The question is at which strain along [0001] under uniaxial stress the mean nearest-neighbour distance of AlGaPN (P3m1) reaches 2.089 Å, within 0.001 Å. We answer it with PET-OMat-S calculations in UPET. Runs exist for 0, +1, +2 and +3 %. Those are the only settings we can pick from.

We start at 0 % and get 2.082 Å. The current value is too low. It is known that stretching a crystal usually moves its atoms apart. Following that, the next setting is +1 %, with a result of 2.089 Å. So the result falls within the tolerance, and the search is finished after two runs.